The task is to set the biaxial strain in the (001) plane so that the volume per atom of In2AsP (P-4m2) is 26.25 Å³, give or take 0.02 Å³. We use LDA calculations in CP2K 2026.2. Only the following settings are possible for the runs: 0, +0.75, +1.5 and +2.25 %.

We begin with a run at +2.25 %. It gives 26.72 Å³.

The value so far is too high. We know that stretching a crystal usually gives it more volume. So the next run used +1.5 %. It gave 26.57 Å³.

We draw a straight line through the last two results. It meets the target at about -0.10 %. So we run at 0 %, the closest available setting, and get 26.24 Å³.

This is within the tolerance, and the search is finished.